**Finding the biaxial strain in the (100) plane that gives BPO4 (I-4) a target transverse speed of sound**

At which biaxial strain in the (100) plane does BPO4 (I-4) attain a transverse speed of sound of 4.81 km/s, within 0.01 km/s? PBEsol calculations in Quantum ESPRESSO address this. We considered exclusively the values 0, +1, +2 and +3 %.

A first calculation at +2 % returns 4.74 km/s. Below target after one run, the search continues at +1 %, with a result of 4.71 km/s.

Since the previous step moved away from the target, the search turns to +3 %, yielding 4.81 km/s. Since this matches the target of 4.81 km/s within the tolerance, no further runs are needed.